Calculations with PBEsol in the unnamed plane-wave code, made for one candidate at a time, are to find which of 10 crystals of space group P-6m2 that contain carbon has a transverse speed of sound of 4.9 km/s, within 0.1 km/s. The mean atomic mass of each candidate is already known and is listed below.

\begin{tabular}{lr}
\hline
candidate & mean atomic mass (u) \\
\hline
TiTa2CN2 & 75.0 \\
NbAlC2 & 36.0 \\
AlWC2 & 58.7 \\
NbW2CN2 & 83.4 \\
Ti4InSnC2 & 56.1 \\
TiNb2CN2 & 45.6 \\
TaVC2 & 64.0 \\
TiV2CN2 & 31.6 \\
AlMoC2 & 36.7 \\
TaWCN & 97.7 \\
\hline
\end{tabular}

The choice of candidates rests on earlier results for crystals of space group P-6m2 that contain carbon: in these, a higher mean atomic mass usually comes with a lower transverse speed of sound.

The search starts with AlMoC2, which gives 4.1 km/s.

The result is too low. The next candidate therefore has a lower mean atomic mass: TiV2CN2, at 31.6 u, which gives 5.8 km/s.

A straight line through the last two results puts the target at a mean atomic mass of about 34.3 u. Among the crystals left, NbAlC2 comes nearest, with 36.0 u, and it gives 4.9 km/s.

The result agrees with 4.9 km/s within the tolerance, which identifies this crystal as the one sought.